Which of 8 crystals that contain carbon has a maximum lasting d-shell moment of 0.701 μB, within 0.006 μB? To find out, we calculate the maximum lasting d-shell moment of one candidate after another with PBEsol+DMFT in w2dynamics. These calculations start from structures that had previously been relaxed with r2SCAN. The DMFT results are for the paramagnetic state at 600 K. The following table lists the maximum instantaneous d-shell moment of each candidate, taken from earlier calculations.

\begin{tabular}{lr}
\hline
candidate & max. instantaneous moment of a d shell (μB) \\
\hline
TaMoCN (R3m) & 1.7 \\
Nb2CN (Imm2) & 1.6 \\
Ti3GeC2 (P6\_3/mmc) & 1.5 \\
Nb2GaC (R3m) & 1.7 \\
HfNbWC3 (P3m1) & 1.6 \\
Mn5C2 (C2/c) & 2.1 \\
VSiC2 (R3m) & 1.7 \\
Mo2C (P-31m) & 1.7 \\
\hline
\end{tabular}

Earlier results for crystals that contain carbon show that those with a larger maximum instantaneous d-shell moment mostly have a larger maximum lasting d-shell moment. This guides the choice of the next candidate.

For TaMoCN, the first crystal calculated, the result is 0.126 μB.

That is below the target, so we choose Mn5C2, whose maximum instantaneous d-shell moment of 2.1 μB is larger. It gives 0.701 μB.

This is the crystal that was looked for, so the search ends here.